### A search for a set mean nearest-neighbour distance across crystals that contain chromium

The task is to find which of 10 crystals that contain chromium has a mean nearest-neighbour distance of 2.1744 Å, within 0.0100 Å. We calculate the mean nearest-neighbour distance one candidate at a time with r2SCAN in VASP. Each candidate's mean atomic mass is already known and appears below.

| candidate | structure | mean atomic mass (u) |
|---|---|---|
| YCrO3 | Pnma | 37.78 |
| TiCrP | P-62m | 43.61 |
| NbCrN2 | P4/mmm | 43.23 |
| Ta2CrC3 | P-3m1 | 74.99 |
| CrOsO6 | P4/mbm | 42.28 |
| Hf4CrN5 | I4/m | 83.60 |
| CrSi | P2_13 | 40.04 |
| CrFe2O4 | Imma | 32.53 |
| Cr3C | Pnma | 42.00 |
| CrB | Cmcm | 31.40 |

For crystals that contain chromium, earlier results link a higher mean atomic mass to a larger mean nearest-neighbour distance in most cases, and the search follows this trend. The first calculation, for CrOsO6, returns a mean nearest-neighbour distance of 1.8292 Å. That is too low, so the next candidate has a higher mean atomic mass: Ta2CrC3, at 74.99 u. It gives 2.1761 Å. That result matches the target within the tolerance, and this crystal is the one the search looks for.